Target: a substitution energy of 2.7 eV, within 0.1 eV, among 16 ruthenium-doped crystals. Calculations are PBE in the unnamed plane-wave code, one candidate per run. Listing the distance to the site's neighbours of each candidate, taken from calculations done before:

| candidate | crystal structure | defect | mean distance to neighbours (Å) |
|---|---|---|---|
| Co3Mo | P6_3/mmc | Ru-doped, cell of 24 atoms | 2.5735 |
| FeCo3B2 | Fmm2 | Ru-doped, cell of 36 atoms | 2.5126 |
| Pd2Pt | P-3m1 | Ru-doped, cell of 24 atoms | 2.7580 |
| Os | hcp | Ru-doped, cell of 36 atoms | 2.7222 |
| Zr3Co2Ni2Si5 | Pmm2 | Ru-doped, cell of 24 atoms | 2.5912 |
| ScFeGe | P-62m | Ru-doped, cell of 27 atoms | 2.6267 |
| TiNbCo4 | F-43m | Ru-doped, cell of 24 atoms | 2.4282 |
| FeNi | Cmmm | Ru-doped, cell of 36 atoms | 2.5456 |
| TaNbC2 | P-6m2 | Ru-doped, cell of 36 atoms | 2.1778 |
| Ti2Br3Cl3 | – | Ru-doped, sheet, cell of 32 atoms | 2.4686 |
| TiCoNiSi6 | P3m1 | Ru-doped, cell of 36 atoms | 2.4078 |
| Fe | I4/mmm | Ru-doped, cell of 32 atoms | 2.5253 |
| TaWN2 | Pmm2 | Ru-doped, cell of 24 atoms | 2.3498 |
| FeNi2 | I4/mmm | Ru-doped, cell of 27 atoms | 2.5325 |
| LaCu2Ge2 | I4/mmm | Ru-doped, cell of 25 atoms | 2.4653 |
| FePd | R-3m | Ru-doped, cell of 32 atoms | 2.7161 |

For ruthenium-doped crystals, earlier results suggest that when the distance to the site's neighbours is larger, the substitution energy is mostly lower. That guides my next pick.

First run: Ru-doped LaCu2Ge2, with a substitution energy of 0.2 eV. To bring the value up I chose Ru-doped TaWN2, whose distance to the site's neighbours of 2.3498 Å is smaller. Its result is 2.6 eV. Close enough to 2.7 eV. This is the one.